Calculations with PBE in GPAW are used to find the strain along [100] under uniaxial stress at which the uniaxial stress of SiGeO4 (C2) comes to -0.824 GPa, allowing a deviation of 0.090 GPa. Calculations can be performed only at the following settings: -1.5, -0.75, +0.75 and +1.5 %.

The first run, at +1.5 %, gives 0.907 GPa. The next run uses +0.75 % and gives 0.442 GPa. This setting was chosen because the value so far was too high, and more stretching needs more tensile stress. Drawing a straight line through the two most recent results, one expects the target at roughly -1.29 %. At -1.5 %, the nearest setting to this, the value is -0.841 GPa. The deviation from the target is within the tolerance, and the search ends here.